The question here is at which biaxial strain in the (11-20) plane the mean nearest-neighbour distance of Mg3Zn5O8 (P3m1) comes to 1.982 Å, to within 0.001 Å. Calculations with MACE-MPA-0+D3(BJ) in MACE 0.3.16 are used to find it. Keep in mind that runs are possible at -1, 0, +1 and +2 % and at no other settings.

A first run at +1 % gives a value of 1.987 Å.

The result is too high. Physics helps with the next choice here: stretching a crystal usually moves its atoms apart. Following this, we move to 0 %, which gives 1.981 Å. That lies close enough to the target of 1.982 Å, and the search is complete after two runs.